# Matching a wanted band gap within crystals that contain tellurium

Here 12 crystals that contain tellurium are checked one at a time for a band gap of 0.429 eV, to within 0.050 eV, using PBEsol in the unnamed plane-wave code.

Here is the formation energy of each candidate, from earlier calculations.

| candidate | structure | formation energy (eV/atom) |
|---|---|---|
| MgTe3 | P-42_1m | -0.230 |
| Mg2Zn3Te5 | R3m | -0.552 |
| Cd4TeS3 | P-43m | -0.548 |
| AlGa3GeSb2Te | Cm | -0.133 |
| Ge2BiSbTe2Se3 | Cm | -0.172 |
| ScAl6Te2C2 | Pm | -0.008 |
| GaIn3Te2S4 | Cm | -0.488 |
| Ga2CdTe4 | I-4 | -0.327 |
| GaTlTeSe | Ama2 | -0.422 |
| TaTeS | I-4m2 | -0.699 |
| ZnHg2Te3 | I2_12_12_1 | -0.136 |
| ZnHg3Te4 | P-43m | -0.203 |

For crystals that contain tellurium, the formation energy and the band gap have mostly moved in opposite directions in earlier results. So we pick candidates with that in mind.

1. The first candidate is ZnHg2Te3. Its band gap comes out at 0.000 eV.
2. The last result sits below the target. Next comes Ga2CdTe4, with its lower formation energy of -0.327 eV/atom, and it gives 1.127 eV.
3. By a linear estimate, the target needs a formation energy of about -0.209 eV/atom. Among the remaining crystals, ZnHg3Te4 is closest at -0.203 eV/atom. Its result is 0.000 eV.
4. Drawing a straight line through the last two results, the target should lie near a formation energy of -0.250 eV/atom. The closest remaining candidate is MgTe3 (-0.230 eV/atom), which gave 0.435 eV.

So the answer is MgTe3, with 0.435 eV against a target of 0.429 eV.